The aim was to find which of 9 crystals that contain barium had an elastic constant C12 of 42 GPa, within 3 GPa. The elastic constant C12 was calculated with MACE-MPA-0+D3(BJ) in MACE 0.3.16, one candidate at a time.

Earlier calculations had already given the mean nearest-neighbour distance of every candidate. These values were as follows.

| candidate | mean nearest-neighbour distance (Å) |
|---|---|
| Ba2Ta2O7 (Fd-3m) | 2.1361 |
| Ba2LaSbO6 (Fm-3m) | 2.2539 |
| BaS (rock salt) | 3.1995 |
| Ba2Ca2BiAsS (I4mm) | 2.9598 |
| Ba2HfTiO6 (P4/mmm) | 2.1902 |
| BaHfAl2O6 (P4/mmm) | 2.0048 |
| Ba2YTaO6 (P4/mmm) | 2.2272 |
| Ba2SnPbO6 (Fm-3m) | 2.2643 |
| BaNaIn3P4 (P-43m) | 2.6503 |

For crystals that contain barium, earlier results showed that the elastic constant C12 was mostly lower where the mean nearest-neighbour distance was larger. The search made use of this. First, Ba2Ta2O7 was calculated, giving 106 GPa. This was too high, so a crystal with a larger mean nearest-neighbour distance came next: BaNaIn3P4, with 2.6503 Å. It gave 40 GPa. The result matched the target of 42 GPa within the tolerance, so this crystal was the one sought.